### Pressure as a means of setting the maximum zone-centre phonon frequency without LO shift of H2C11OF4 (P-1)

The aim is to identify the pressure for which H2C11OF4 (P-1) exhibits a maximum zone-centre phonon frequency without LO shift of 3250 cm⁻¹ within 5 cm⁻¹. The calculations employ rVV10 as implemented in the unnamed code. Runs could be performed exclusively at 0, 2, 4 and 6 GPa, and no intermediate settings were considered.

The first run, at 0 GPa, gives 3145 cm⁻¹. A result that is too low at the outermost setting leaves only one direction open. The subsequent run therefore used 2 GPa, for which the value was 3184 cm⁻¹.

A linear estimate from the last two runs gives about 5.4 GPa. The nearest setting that can be used is 6 GPa, yielding 3249 cm⁻¹. The result agrees with the target of 3250 cm⁻¹ within the tolerance, which concludes the search.